**Selecting among point defects in crystals that contain selenium by change in volume per atom**

Here the aim is to find, among 14 point defects in crystals that contain selenium, one with a change in volume per atom of -2.3 %, within 0.2 %. The calculations use rev-vdW-DF2 in VASP and cover one candidate at a time. Below, the distance to the site's neighbours of each candidate is given. All values stem from earlier calculations.

| candidate | crystal structure | defect | mean distance to neighbours (Å) |
|---|---|---|---|
| NbSe2 | P-6m2 | Cl-doped, cell of 36 atoms | 2.557 |
| WMoSe2S2 | P-6m2 | Sb-doped, cell of 24 atoms | 2.786 |
| SnSe | Pnma | 12.5% Al | 2.492 |
| Mo4Te3SeS4 | P3m1 | Sb-doped, cell of 36 atoms | 2.771 |
| TaPtSe4 | P-3m1 | Fe-doped, cell of 24 atoms | 2.400 |
| MoSnSe4 | P-6m2 | In-doped, cell of 24 atoms | 2.718 |
| WMoSe3S | P3m1 | Br-doped, cell of 36 atoms | 2.650 |
| WMoTeSe3 | P3m1 | 25% Sb | 2.863 |
| Ti2TeSe3 | P3m1 | I-doped, cell of 24 atoms | 2.819 |
| NbMo3Te3Se5 | P3m1 | 20% As | 2.553 |
| NbWSe4 | P-3m1 | 25% Bi | 2.964 |
| Cd2Sn2Se3S | Pm | 12.5% Ga | 2.897 |
| GeSb2Te2Se2 | R3m | Cl-doped, cell of 28 atoms | 3.081 |
| WMoTe2SeS | Cm | Ta-doped, cell of 24 atoms | 2.660 |

Among point defects in crystals that contain selenium, the distance to the site's neighbours and the change in volume per atom mostly rise together. So a larger distance to the site's neighbours points to a larger change in volume per atom. This guides the next choice.

1. The first candidate is Br-doped WMoSe3S. Its change in volume per atom comes out as -0.3 %.
2. The result is too high. The next candidate is Fe-doped TaPtSe4, with a smaller distance to the site's neighbours of 2.400 Å. It gives -2.4 %.

That matches the target. No further crystal needs to be checked.